**Crystals of space group Pmn2_1: screening for a given bulk modulus**

This page records a search among 13 crystals of space group Pmn2_1 for a bulk modulus of 238.3 GPa (tolerance 7.0 GPa). Calculations were done one by one with MACE-MPA-0+D3(BJ) in MACE. The formation energy of each candidate is already known from earlier calculations, and I list it in the table below.

| candidate | formation energy (eV/atom) |
|---|---|
| AlHO2 | -2.52 |
| InAlN2 | -0.75 |
| GaAlP2 | -0.49 |
| ScInO3 | -2.61 |
| HfSiO4 | -3.19 |
| Sb2SeSI2 | -0.53 |
| GaAlAs2 | -0.37 |
| WMoTeS3 | -0.73 |
| In2TeSe | -0.38 |
| MgZnO2 | -2.21 |
| ZrGeO4 | -2.64 |
| GaInSe2 | -0.55 |
| GaAlN2 | -1.09 |

Earlier results for crystals of space group Pmn2_1 show that those with a higher formation energy mostly have a lower bulk modulus. I used this to guide the choice. The search starts at GaAlN2, whose bulk modulus is 181.9 GPa. That is too low, so next is a crystal with a lower formation energy: MgZnO2, with -2.21 eV/atom. It gives 133.7 GPa. For MgZnO2 the value went the wrong way despite its formation energy. The rule of thumb does not hold every time, and I carried on. Since the result is below the target, I picked HfSiO4, with a lower formation energy of -3.19 eV/atom. Its result is 237.2 GPa. This is the crystal I was looking for, so the search ends here.